At which biaxial strain in the (0001) plane does the band gap of ZrHfS4 (P-3m1) come to 1.33 eV, within 0.01 eV? Calculations with r2SCAN+rVV10, run in VASP, are used to find out. Results can only be obtained for 0, +1.5, +3 and +4.5 %.

The search begins at 0 %, which gives 1.20 eV. A value below the target from the first run, taken at an end of the range, leaves only one direction open. Next in that direction is +1.5 %, with a result of 1.25 eV.

A straight line through the last two runs reaches the target at about +3.9 %. The nearest available setting is +4.5 %, which gives 1.33 eV. The result is within the tolerance, and no further runs are needed.